### The share of Ga replaced by Al required for a set density of states near the Fermi level in Ga2PN (P4/mmm)

The task is to determine the share of Ga replaced by Al that brings the density of states near the Fermi level of Ga2PN (P4/mmm) to 0.360 states/eV per atom, allowing a deviation of 0.010 states/eV per atom. Each run is an r2SCAN calculation in the unnamed plane-wave code. Consider only 0, 25, 50, 75 and 100 %, since runs at any other setting are not possible here.

Start with 100 %. The result is 0.141 states/eV per atom. At the outermost setting the value is too low. The remaining candidates all lie on one side, and the next is 50 %. This run gives 0.285 states/eV per atom. A straight line through the last two runs reaches the target at about 24 %. The nearest available setting is 25 %, which gives 0.305 states/eV per atom. The last step went the right way but not far enough. The next run is at 0 %, further on, and gives 0.360 states/eV per atom. Since this agrees with the target 0.360 states/eV per atom within the tolerance, the search stops here.